## Adjusting the strain along [0001] under uniaxial stress to obtain a given uniaxial stress in Al5GaN6 (P3m1)

This section describes how I searched for the strain along [0001] under uniaxial stress at which the uniaxial stress of Al5GaN6 (P3m1) equals -7.466 GPa within 0.800 GPa, with calculations at the PET-MAD-S 1.6 level in UPET. Only -2.4, -1.2, +1.2 and +2.4 % can be used as settings.

I started at +1.2 %, which gives 4.007 GPa. I found the value to be too high. As more stretching needs more tensile stress, the next setting to try was -2.4 %, and it gave -7.450 GPa. The value is within the tolerance, so the search was complete after two runs.